The aim is to find the pressure at which Hf2Pb2N3F3 (Pmmm) attains a lattice parameter c of 8.50 Å, to within 0.01 Å. Calculations with PBE in the unnamed plane-wave code provide the answer. We restrict the runs to 0, 4, 8, 12 and 16 GPa, and no intermediate settings are computed.

Starting at 0 GPa, we find 8.71 Å.

The current result is too high, and pressure usually shortens the lattice parameters. The next run therefore uses 4 GPa and yields 8.63 Å.

The two most recent runs define a straight line that meets the target at about 10.5 GPa. The run at 12 GPa, the nearest available setting, gives 8.50 Å.

With this result inside the tolerance, the search concludes.